Let's find, for CeZr (R-3m), the biaxial strain in the (0001) plane at which the volume per atom is 24.371 Å³, allowing 0.020 Å³ either way. The calculations are done with PBEsol in GPAW. Before guessing, remember that the setting can only be 0, +0.5, +1 and +1.5 %, because those are the runs we are able to do.

At +1 %, the first calculation comes out at 24.211 Å³.

Here is the reasoning. The value is too low, and stretching a crystal usually gives it more volume. Following that, we pick +1.5 % and get 24.367 Å³. Here the result is inside the tolerance, and the search is done after two runs.